The question to be answered is which of 10 crystals that contain silver has a minimum optical phonon frequency of 50.13 cm⁻¹, within 2.00 cm⁻¹. The minimum optical phonon frequency is calculated for one candidate at a time with PBEsol in the unnamed plane-wave code. The bulk modulus of each candidate is known from earlier calculations and is listed in the table below.

| candidate | structure | bulk modulus (GPa) |
|---|---|---|
| AgWO3 | cubic perovskite | 241.4 |
| VAgS3 | R3c | 76.0 |
| CdCuAgSiS4 | I-4 | 77.4 |
| Ag2HgGeSe4 | I-42m | 56.3 |
| Ag6TeO6 | R-3 | 68.6 |
| AlCuAg | C2/m | 126.8 |
| AgAuPd2Sn | P3m1 | 127.3 |
| ZnAg2GeTe4 | I-4 | 49.2 |
| Al2CuAg | Pmm2 | 113.8 |
| Ag4TeSe5 | I4/m | 80.3 |

For crystals that contain silver, earlier results indicate that the minimum optical phonon frequency is mostly higher where the bulk modulus is higher. This trend is used in choosing the next candidate.

The search is begun with Ag4TeSe5, for which 53.59 cm⁻¹ is obtained. As the result is too high, VAgS3 is taken next, its bulk modulus of 76.0 GPa being lower. The calculation gives 72.88 cm⁻¹. The rule of thumb is not followed by VAgS3, whose result lies further from the target. Factors other than the bulk modulus must therefore play a part, and the search is continued. Since the result exceeds the target, the next candidate should have a lower bulk modulus. ZnAg2GeTe4 is chosen (49.2 GPa), and 28.56 cm⁻¹ is obtained. From a linear estimate based on the last two results, the target should be met at a bulk modulus near 62.2 GPa. The closest candidate left is Ag2HgGeSe4, with 56.3 GPa, for which 18.32 cm⁻¹ is obtained. Against expectation, Ag2HgGeSe4 has taken the search further from the target. Thus the bulk modulus alone does not decide the outcome, and further candidates must be tried. Since the result falls short of the target, the next candidate should have a higher bulk modulus. Ag6TeO6 is chosen (68.6 GPa), and 50.98 cm⁻¹ is obtained. The crystal sought has thus been found, after five runs.